**Identifying, among crystals that contain nitrogen, a crystal with a given mean nearest-neighbour distance**

The question is which of 10 crystals that contain nitrogen has a mean nearest-neighbour distance of 2.0778 Å, within 0.0200 Å. The mean nearest-neighbour distance is calculated with MACE-MPA-0 in MACE, one candidate at a time. The candidates are listed below together with their known mean atomic masses.

```
candidate	mean atomic mass (u)
Ta2Nb3CN4 (P3m1)	71
Si3N4 (I-43d)	20
Ti4CN3 (C2/m)	31
Si2GeN4 (Pm)	26
Zr3MoN2 (Imm2)	66
Zr2N2O (Cc)	45
TaN (zinc blende)	97
In2PN (P-4m2)	69
Y6AlGaN8 (P3m1)	46
YInN2 (C2/m)	58
```

For crystals that contain nitrogen, earlier calculations indicate that the mean nearest-neighbour distance is mostly larger where the mean atomic mass is higher. The search made use of this.

Starting with Si3N4, the calculation gives a mean nearest-neighbour distance of 1.7550 Å.

Since the value falls short of the target, the next candidate is YInN2, whose mean atomic mass is higher at 58 u. Its result is 2.3822 Å.

Drawing a straight line through the last two points suggests a mean atomic mass of roughly 40 u, and Zr2N2O, at 45 u, is the closest candidate left. Its value is 2.0751 Å.

Its result meets the target of 2.0778 Å within the tolerance, which identifies it as the crystal sought.